**Search over biaxial strain in its plane for a target ionisation energy of SnPbI6 (single layer)**

At which biaxial strain in its plane does the ionisation energy of SnPbI6 (single layer) come to 6.383 eV, within 0.010 eV? Runs with PBEsol in VASP were made to find out. Only the settings 0, +1.2, +2.4 and +4.8 % were available for the runs.

The run at 0 % came first and gave 6.160 eV.

With the first run already at the end of the available settings and its result too low, only one side was left to search. The run at +2.4 % followed and gave 6.275 eV.

The last two runs, joined by a straight line, met the target near +4.7 %. The next run used +4.8 %, as near as was available, and gave 6.387 eV.

The value lay within the tolerance, which ended the search.